### The strain along [100] under uniaxial stress that gives RuB2 (Pmmn) a chosen maximum zone-centre phonon frequency without LO shift

For RuB2 (Pmmn), the aim is to locate the strain along [100] under uniaxial stress at which the maximum zone-centre phonon frequency without LO shift equals 845.35 cm⁻¹ within 1.00 cm⁻¹. The runs below were done with PBEsol in the unnamed code. Calculations for this entry are available only at -2.4, -1.6, -0.8 and 0 %.

The opening run is made at 0 % and comes out at 836.31 cm⁻¹. The opening run sat at the end of the available range and fell short of the target. Only one direction is left to try, so -1.6 % follows, with a result of 848.65 cm⁻¹. A linear estimate from the last two results puts the target near -1.17 %, so the next run is at -0.8 %, the closest setting available, and gives 842.74 cm⁻¹. Although -1.6 % and -0.8 % are adjacent settings whose results enclose the target of 845.35 cm⁻¹, neither falls within the tolerance, so the search finds no match. Of the two, -0.8 % comes closest at 842.74 cm⁻¹. A linear interpolation between them suggests the target would be reached near -1.15 %.